At which biaxial strain in the (11-20) plane does the density of NaLiNb2O6 (R3) reach 4.61 g/cm³, within 0.01 g/cm³? Calculations with PBEsol in Quantum ESPRESSO 7.5 answer this. Runs are possible only at the following settings: -2, -1, 0, +1 and +2 %.

First run at +1 %: 4.49 g/cm³. So far the result is too low, and because stretching a crystal usually lowers its density, the search moves to -1 %: 4.61 g/cm³. This meets the target within the tolerance. The search ends after two runs.